## Screening films that contain tungsten for a target density of states near the Fermi level

Which of 11 films that contain tungsten has a density of states near the Fermi level of 0.571 states/eV per atom, within 0.020 states/eV per atom? We calculate the density of states near the Fermi level one candidate at a time with PBE in the unnamed code.

Earlier calculations provide the mean nearest-neighbour distance for every candidate, as summarised below.

| candidate | crystal structure | film | mean nearest-neighbour distance (Å) |
|---|---|---|---|
| Nb3W4Mo11(100) | – | 8 Å, W at the surface | 2.5819 |
| RuWO4(100) | Cmmm | 13.6 Å | 1.9222 |
| CoW(11-20) | WC type | 5.4 Å | 2.4738 |
| IrWO5(110) | Amm2 | 4.1 Å | 1.8216 |
| Tl2WCl6(111) | Fm-3m | 17.4 Å | 2.6001 |
| TaW(010) | Cmmm | 11.6 Å | 2.7580 |
| NbWMo2(010) | Cmm2 | 9.1 Å | 2.7038 |
| TaWSi2Ge2(100) | – | 8 Å, Ge at the surface | 2.6088 |
| TaWMo2(010) | Cmm2 | 4.6 Å | 2.5855 |
| WP(001) | Pnma | 12.5 Å | 2.4625 |
| WMoN2(100) | Imm2 | 8.6 Å | 2.1228 |

Earlier results for films that contain tungsten show that those with a larger mean nearest-neighbour distance mostly have a higher density of states near the Fermi level, and this guided the choice of candidates.

Starting with Tl2WCl6(111), the calculated density of states near the Fermi level is 1.250 states/eV per atom. To bring the result down, we choose a crystal with a smaller mean nearest-neighbour distance, IrWO5(110) at 1.8216 Å, which gives 0.399 states/eV per atom. Following a linear estimate of about 1.9789 Å for the mean nearest-neighbour distance, we choose RuWO4(100), the closest remaining candidate at 1.9222 Å, and obtain 0.591 states/eV per atom. This crystal therefore meets the target of 0.571 states/eV per atom, which completes the search after three runs.